**Finding the biaxial strain in the (0001) plane that gives Co2NiSi6 (P-3m1) a chosen density**

The task is to find the biaxial strain in the (0001) plane at which Co2NiSi6 (P-3m1) has a density of 5.062 g/cm³, to within 0.009 g/cm³. The calculations use PBEsol in the unnamed code. Only the following settings are available for runs: -3.6, -2.4, -1.2 and 0 %.

A first calculation at −3.6 % yields 5.235 g/cm³.

Because stretching a crystal usually lowers its density, a result that is too high points toward −2.4 %. Running at −2.4 %, we obtain 5.200 g/cm³.

The change was in the right direction but too small. Going further, to −1.2 %, we find 5.133 g/cm³.

Drawing a straight line through the last two results, we expect the target near +0.1 %. We run at 0 %, the closest setting available, and obtain 5.058 g/cm³.

This result is close enough to the target of 5.062 g/cm³, and we stop here after four runs.